**In2HgTe4 (I-4): setting the shortest interatomic distance by isotropic strain**

The task for In2HgTe4 (I-4) is to find the isotropic strain that brings its shortest interatomic distance to 2.796 Å, within 0.002 Å, using PBEsol calculations in the unnamed code. Available settings for the runs: -3, -2.25, -1.5, -0.75 and 0 %, and no others.

First run at 0 %: 2.805 Å. With the value too high and the fact that stretching the lattice lengthens the bonds, -1.5 % is the next setting to run. It yields 2.785 Å. The target should fall at about -0.68 %, going by a straight line through the last two runs. -0.75 % is the nearest available choice and gives 2.796 Å. This meets the tolerance. Search finished.